**The film height of GeBi2Te4 (single layer) as a function of biaxial strain in its plane**

Using revPBE in GPAW, we looked for the biaxial strain in its plane at which the film height of GeBi2Te4 (single layer) comes to 11.43 Å, allowing a deviation of 0.03 Å. Calculations are available only at 0, +1.5, +3 and +6 %, so the answer is limited to these settings.

We started at +1.5 %, which gives 11.29 Å.

This is too low, and since one run does not show which way to go, we made a second run at 0 %, which gives 11.44 Å.

This is within the tolerance, which ends the search after two runs.